Goal: the pressure at which VPt (Pmma) has a Fermi velocity of 3.158 ×10⁵ m/s, within 0.007 ×10⁵ m/s. Calculations with WC in SIESTA. Before these runs, each structure was relaxed with r2SCAN. Runs are possible only at 0, 2.5, 5 and 10 GPa.

The first setting, 0 GPa, gives 3.123 ×10⁵ m/s. Since the first run already sat at an end of the range and came out too low, the search can only move the other way. 5 GPa gives 3.200 ×10⁵ m/s. By a linear estimate the target lies at about 2.3 GPa. Next run at 2.5 GPa, the nearest setting: 3.163 ×10⁵ m/s. This lies within tolerance. No further runs are needed.

Below is every run from this text, in run order.

| pressure (GPa) | mean Fermi velocity (×10⁵ m/s) |
|---|---|
| 0 | 3.123 |
| 5 | 3.200 |
| 2.5 | 3.163 |